In this example we want to find the pressure at which the lattice parameter c of ZnSiN2 (P3m1) comes to 5.2382 Å, within 0.0030 Å. We answer this with calculations using PBE in GPAW 26.7.0. Only 0, 1.5, 3, 4.5 and 6 GPa are available as settings for the runs, and any answer must be chosen from among them.

At 0 GPa, the starting point of the search, the result is 5.2656 Å.

Because the current value is too high, we need to push it the other way. Here a basic physical fact helps: pressure usually shortens the lattice parameters. Following it, we choose 3 GPa and obtain 5.2384 Å.

The result lies within the tolerance, which means the search is finished. Reaching 5.2382 Å took two runs.